We searched for the strain along [11-20] under uniaxial stress that brought the volume per atom of In2Se3 (P-3m1) to 25.76 Å³, within 0.02 Å³, using r2SCAN+D3(BJ) calculations in the unnamed plane-wave code. Runs could be carried out only at -1.6, -0.8, 0, +0.8 and +1.6 %.

We started at 0 %, which gave 25.86 Å³. The result was too high, and it is known that stretching a crystal usually gives it more volume. The search therefore moved to −1.6 %, which gave 25.68 Å³. The last two runs, joined by a straight line, pointed to about −0.89 %. The next run was therefore made at −0.8 %, the nearest available setting, and gave 25.77 Å³. That result was close enough to 25.76 Å³, so the search stopped after three runs.